# Finding the right shear modulus among crystals that contain copper

Calculations with LDA in Quantum ESPRESSO 7.5, made one candidate at a time, are used to find which of 13 crystals that contain copper reaches a shear modulus of 53 GPa, within 2 GPa.

Here are the candidates alongside their formation energy, as found in earlier calculations.

| candidate | formation energy (eV/atom) |
|---|---|
| Sc4CuAg3 (Im-3m) | -0.300 |
| ScInCu2O4 (P-3m1) | -2.011 |
| SrLaCu4Si4 (Cmmm) | -0.526 |
| ScGaCu2O4 (P-3m1) | -2.098 |
| AlCuGe (half-Heusler) | 0.067 |
| InCuO2 (P6_3/mmc) | -1.374 |
| Sc4Cu3Ag (Im-3m) | -0.274 |
| Al2CuRh (Heusler) | -0.640 |
| Cu2HgSiSe4 (I-42m) | -0.271 |
| Cu2HgSiS4 (I-42m) | -0.521 |
| ScAlCu2O4 (P-3m1) | -2.447 |
| Al2CoCu (Heusler) | -0.404 |
| ScCuSn (half-Heusler) | -0.635 |

Among crystals that contain copper, a higher formation energy has usually gone together with a lower shear modulus. That pattern steers the search. For Cu2HgSiSe4, the first crystal calculated, the shear modulus is 27 GPa. Too low, so we turn to a lower formation energy, choosing InCuO2 (-1.374 eV/atom), which gives 39 GPa. That is too low, so the next candidate should have a lower formation energy: ScInCu2O4, with -2.011 eV/atom. It gives 44 GPa. To bring the value up, the next choice has a lower formation energy: ScAlCu2O4, at -2.447 eV/atom, giving 61 GPa. A straight line through the last two points suggests a formation energy near -2.242 eV/atom. Of those left, ScGaCu2O4 (-2.098 eV/atom) comes closest, and yields 54 GPa. That settles it: this is the crystal that meets the target of 53 GPa.